# The uniaxial stress of Si6GeSnC6 (R3m) as a function of the strain along [11-20] under uniaxial stress

The question is at which strain along [11-20] under uniaxial stress the uniaxial stress of Si6GeSnC6 (R3m) reaches -6.235 GPa, within 0.600 GPa. Calculations with PBE in the unnamed code provide the answer. Calculations are available only at -2, -1, +1 and +2 %, so the search is confined to these settings.

The first calculation, at +2 %, gives 5.179 GPa. It is known that more stretching needs more tensile stress. As the result so far was too high, the search continued with +1 %, yielding 2.387 GPa.

The straight line connecting the two latest results crosses the target at about -2.1 %, and the nearest available choice, -2 %, gives -5.909 GPa. That result falls within the tolerance, which brought the search to an end.

The complete series of runs, in the order in which it was carried out, is given in the following table.

| strain (%) | uniaxial stress (GPa) |
|---|---|
| 2 | 5.179 |
| 1 | 2.387 |
| -2 | -5.909 |